Matching a desired formation energy across crystals of space group I4mm

Calculations with SIESTA 5.4.2 at the WC level were carried out candidate by candidate to find which of 15 crystals of space group I4mm has a formation energy of -2.0422 eV/atom within 0.1000 eV/atom.

The table below gives the known mean atomic mass for all candidates.

```
candidate       mean atomic mass (u)
WMoO5                           51.4
Ni6SbTe2                        81.0
Ni4Pd3SiGe4                     72.7
TaNb3Ge4Bi2Sb2                 117.6
Ni6SbS2                         59.8
TaSbS5                          66.1
TaNb3In2Ge4Sb2                 101.9
TaVO5                           44.6
Ba3CaCl4F4                      55.8
BaSrTi2O6                       41.7
HfWO5                           63.2
Ni6SbSe2                        70.2
ZrWO5                           50.7
KFe2BiAs                        86.9
LaRhGe3                         91.9
```

Since earlier results for crystals of space group I4mm show that a higher mean atomic mass mostly goes with a higher formation energy, the candidates are chosen with this in mind. A first calculation for TaVO5 gives -2.5018 eV/atom. As the result is too low, WMoO5 was taken next because of its higher mean atomic mass, 51.4 u, and it gives -1.9794 eV/atom. Since this lies within the tolerance, this crystal is the one that was looked for, and two runs were needed in all.